At which strain along [0001] under uniaxial stress does the mean nearest-neighbour distance of MoN (P6_3mc) come to 2.1641 Å, within a tolerance of 0.0007 Å? Calculations with PET-MAD-S 1.6, carried out in UPET, are used to answer this. Runs were possible at 0, +0.75, +1.5 and +2.25 % only, and the discussion below is confined to these settings.

The first calculation, at +1.5 %, gives 2.1690 Å. At +0.75 %, the calculation gives 2.1646 Å. This setting was selected because the preceding value was too high and because stretching a crystal usually moves its atoms apart. This lies within the tolerance, and the search therefore ends after two runs.